## The volume per atom of HfAl8Co4 (I4/mmm) as a function of biaxial strain in the (110) plane

At what biaxial strain in the (110) plane would the volume per atom of HfAl8Co4 (I4/mmm) reach 13.979 Å³, within 0.040 Å³? Calculations with PBEsol in VASP were used to find out. Only a fixed set of settings was available for the simulations: 0, +1.5, +3 and +4.5 %.

The first run, at +4.5 %, gave 14.271 Å³. The value so far was too high. Since stretching a crystal usually gives it more volume, the next run used +1.5 %, which gave 13.694 Å³. A straight line through the last two runs reached the target at about +3.0 %. The nearest available setting was +3 %, which gave 13.980 Å³. This matched 13.979 Å³ closely enough, and the search was complete.